Calculations with PBEsol in VASP determine the pressure at which the minimum direct gap of Li2S (antifluorite) comes to 4.76 eV, within 0.04 eV. The choice of setting is restricted to 0, 5, 10, 15 and 20 GPa.

At 20 GPa, the first result is 5.03 eV.

The first run used an extreme setting and gave a value that is too high, which leaves settings on one side only. The next is 15 GPa, giving 4.97 eV.

The last two runs, joined by a straight line, reach the target at about -2.5 GPa. The run at 0 GPa, the nearest setting, yields 4.22 eV.

By a straight line through the last two results, the target lies at about 10.8 GPa. Run at the nearest setting, 10 GPa: 4.90 eV.

The results at 0 GPa and 10 GPa bracket the target. A run at 5 GPa, between them, gives 4.75 eV.

The target 4.76 eV is met within the tolerance, which ends the search after five runs.